The task is to find the pressure at which CrMoCN (P-6m2) has a lattice parameter a of 2.8064 Å, within 0.0010 Å. The calculations are carried out with PET-MAD-S 1.6 in UPET. Calculations are possible at 0, 2, 4 and 8 GPa, but not at any setting in between.

Starting at 2 GPa, we obtain 2.7992 Å.

At this stage the value is too low. We know that pressure usually shortens the lattice parameters, so we move to 0 GPa and obtain 2.8060 Å.

As this falls within the tolerance, we stop the search, having made two runs in total.